At which pressure does the lattice parameter a of SnP3 (R-3m) come to 7.326 Å, within 0.007 Å? This was determined from r2SCAN calculations in the unnamed plane-wave code. It should be kept in mind that calculations are possible at 0, 2, 4 and 8 GPa and at no other settings.

The first run, at 0 GPa, gives 7.404 Å. The value so far is too high. Since pressure usually shortens the lattice parameters, the next run uses 2 GPa, which gives 7.360 Å. From a straight line through the two most recent results, the target should be met near 3.5 GPa. The run was made at 4 GPa, the nearest possible setting, giving 7.327 Å. That lies within the tolerance, and no further runs were needed.